**Maximum atomic spin moment of BaCrO2 (P4/mmm) as a function of biaxial strain in the (001) plane**

This section searches for the biaxial strain in the (001) plane that gives BaCrO2 (P4/mmm) a maximum atomic spin moment of 2.69 μB, with a tolerance of 0.01 μB. All runs use PBE, as implemented in VASP. Calculations are available only at -3, -2, -1 and 0 %.

A first calculation at 0 % gives 3.00 μB. Settings on only one side remain after the first run, at an extreme setting, returned a value that is too high. Running -2 % next gives 2.82 μB. A linear estimate from the last two runs places the target near -3.4 %. The closest setting that can be run is -3 %, and it gives 2.70 μB. This meets the target of 2.69 μB within the tolerance, and no further runs are needed.